## Search among crystals that contain niobium for a target mean nearest-neighbour distance

This page records a search among 13 crystals that contain niobium for a mean nearest-neighbour distance of 1.824 Å, within 0.010 Å. Each candidate is calculated in turn with PBE+D3(BJ) in VASP 6.6.1.

The mean atomic mass is already known for each candidate and is listed below.

| candidate | structure | mean atomic mass (u) |
|---|---|---|
| Nb2Re2Se3S5 | P3m1 | 79.62 |
| TaNb2VO10 | Pm | 41.26 |
| Ti2NbWS8 | P-6m2 | 52.41 |
| HfNbTe2Se2 | P3m1 | 114.09 |
| ScNbTe2Se2 | Pmn2_1 | 91.83 |
| NbS2 | P6_3/mmc | 52.34 |
| NbAsS4 | Cm | 49.34 |
| NbWS4 | P-3m1 | 67.50 |
| NbMoSe4 | Pmma | 84.12 |
| NbWMo2S8 | Imm2 | 60.43 |
| YNbSe4 | P2/m | 82.95 |
| Nb3MoS8 | P-6m2 | 52.60 |
| Ta2NbWSe2S6 | Pm | 82.41 |

Among crystals that contain niobium, a higher mean atomic mass has mostly been found together with a larger mean nearest-neighbour distance in earlier results. The choice of the next candidate was guided by this. The first candidate is YNbSe4, for which 2.627 Å is obtained. Too high a value is found, so the search moves to a lower mean atomic mass. For TaNb2VO10, with 41.26 u, 1.823 Å is obtained. With this, the sought crystal is found, and no further candidates were calculated.